The question is at which biaxial strain in the (0001) plane the volume per atom of PbSbAsO6 (P312) reaches 13.988 Å³, within 0.030 Å³. Calculations with PBEsol in Quantum ESPRESSO provide the answer. Only the settings -2.4, -1.2, 0, +1.2 and +2.4 % can be examined, as the runs are restricted to these values.

A first run at +2.4 % produces 14.126 Å³. It is known that stretching a crystal usually gives it more volume. As the result so far was too high, the search continued with 0 %, yielding 13.810 Å³.

A linear estimate based on the two most recent runs places the target near +1.4 %, so the next calculation is made at +1.2 %, the closest available setting. It yields 13.968 Å³. This lies within the tolerance, and the search ended there.